MgZnS2 (P-4m2): the biaxial strain in the (001) plane required for a specified band gap

The question addressed here was at which biaxial strain in the (001) plane the band gap of MgZnS2 (P-4m2) would equal 2.472 eV to within 0.006 eV. It was answered with WC calculations in FLEUR. These calculations were performed on structures previously relaxed with PBEsol. The grid of settings comprised -0.75, 0, +0.75 and +1.5 % only.

At 0 %, the initial calculation yielded 2.524 eV. The value was too high. To establish which way to proceed, a second run was carried out at +1.5 %, with the result 2.407 eV. According to a linear estimate based on the last two runs, the target lay at about +0.67 %. The next run was therefore made at +0.75 %, giving 2.469 eV. This was within the tolerance, and the search ended.